**Share of Cd replaced by Zn as a handle on the refractive index of CdCN2 (R-3m)**

For CdCN2 (R-3m), the task is to tune the share of Cd replaced by Zn until the refractive index is 2.21 to within 0.01. The calculations were done with PBEsol in the unnamed code. We can only run at 0, 33.3, 66.7 and 100 %, which means the closest match among those is the best we can report.

Starting at 100 %, the result is 2.24.

Since the first run used an extreme setting and its value was too high, the search can only move one way from there. The next run, with 33.3 %, gave 2.18.

A straight-line fit to the last two runs points to about 67 %. The nearest setting is 66.7 %, with a result of 2.21.

So the answer is 66.7 %, where the value comes out at 2.21 (2.21 wanted), after three runs.